Searching crystals that contain hafnium for a wanted formation energy

The task: among 14 crystals that contain hafnium, find a crystal with a formation energy of -0.91 eV/atom, within 0.10 eV/atom. GPAW with LDA calculates one candidate after another.

For every candidate, we already know the mean atomic mass, listed here:

```
candidate               mean atomic mass (u)
HfTiTaN3 (P-3m1)                        74.9
Zr2HfFe (P4/mmm)                       104.2
Hf4TiSi2SnO16 (P-4m2)                   49.7
ZrHfIn (Ima2)                          128.2
BaCaHf2O6 (Pm)                          63.0
HfSnO4 (P2_1/m)                         60.2
HfSi (Pnma)                            103.3
Hf3CN2 (P-3m1)                          95.9
Sr2ZrHfO6 (I4/m)                        54.1
Hf5TaSi2C4 (P-3m1)                      98.1
HfTiN2 (P4/mmm)                         63.6
Ba4Hf2TiPbO12 (I4/mmm)                  67.7
HfAlAu2 (Heusler)                      149.9
K2HfWF12 (Cmmm)                         41.8
```

The choice follows a trend from earlier results for crystals that contain hafnium: those with a higher mean atomic mass mostly have a higher formation energy. The first candidate, HfSnO4, gives -2.89 eV/atom. Too low, so we pick a crystal with a higher mean atomic mass, namely Zr2HfFe at 104.2 u. It yields -0.11 eV/atom. The last two points, on a straight line, place the target near a mean atomic mass of 91.5 u. We choose Hf3CN2, whose mean atomic mass of 95.9 u comes closest, and obtain -1.81 eV/atom. From a straight line through the last two results, the target corresponds to a mean atomic mass of about 100.3 u. Of the crystals left, Hf5TaSi2C4 (98.1 u) fits best and returns -0.90 eV/atom. So the search ends here, with the crystal it looks for.